## Selecting among cadmium vacancies in crystals that contain sulfur by defect formation energy

We screened 11 cadmium vacancies in crystals that contain sulfur for a defect formation energy of 4.23 eV, within 0.08 eV, by calculating one candidate at a time with r2SCAN in the unnamed code.

Prior calculations supplied the outward shift of the neighbours for the candidates, which is tabulated as follows.

| candidate | crystal structure | defect | mean outward shift of neighbours (Å) |
|---|---|---|---|
| Zn2Cd5Se6S | R3m | Cd vacancy (site 5 of 5), cell of 41 atoms | -0.219 |
| ZnCd2S3 | Imm2 | Cd vacancy, cell of 29 atoms | -0.085 |
| Cd5TeSe2S2 | I-4m2 | Cd vacancy (next to 4 S), cell of 29 atoms | -0.003 |
| Zn2Cd2HgS5 | R3m | Cd vacancy (site 2 of 2), cell of 29 atoms | -0.150 |
| Cd3Hg2S5 | R3m | Cd vacancy (site 3 of 3), cell of 29 atoms | -0.111 |
| Cd4SeS3 | Pmm2 | Cd vacancy (next to 4 S), cell of 31 atoms | -0.059 |
| MgCd5S6 | P3m1 | Cd vacancy (site 3 of 5), cell of 47 atoms | -0.014 |
| Cd6TeSe2S3 | Cm | Cd vacancy (site 6 of 6), cell of 35 atoms | -0.066 |
| ZnCd5Te5S | P3m1 | Cd vacancy (site 3 of 5), cell of 35 atoms | -0.230 |
| Zn5Cd5Te8S2 | Cm | Cd vacancy (site 4 of 5), cell of 39 atoms | -0.213 |
| Zn4Cd2Te3S3 | Cm | Cd vacancy (next to 2 S and 2 Te), cell of 35 atoms | -0.372 |

Among cadmium vacancies in crystals that contain sulfur, a larger outward shift of the neighbours had mostly gone with a higher defect formation energy in earlier results, and this was used to select the next candidate. The first candidate was the Cd vacancy in ZnCd2S3, with a calculated defect formation energy of 4.48 eV. As the result was too high, the Cd vacancy in Cd3Hg2S5 followed, with a smaller outward shift of the neighbours of -0.111 Å. It gave 4.22 eV. The search among crystals ended here, as this candidate matched the target within the tolerance.